This section determines the share of Sb replaced by P at which the Young's modulus of ScSb (rock salt) reaches 119.94 GPa, within 4.00 GPa. The answer is obtained from PBEsol calculations in VASP. The available runs are restricted to the settings 0, 25, 50, 75 and 100 %.

The first run, at 75 %, gives 141.82 GPa. The value is too high, but one run alone does not indicate the direction of change, so a second run follows at 25 %, giving 108.06 GPa. A straight line through the last two runs reaches the target at about 43 %. The nearest available setting is 50 %, which gives 119.79 GPa. This lies within the tolerance, and the search is complete after three runs.

Listed in chronological order, the runs were as follows.

```
share replaced (%)  Young's modulus (GPa)
75                                 141.82
25                                 108.06
50                                 119.79
```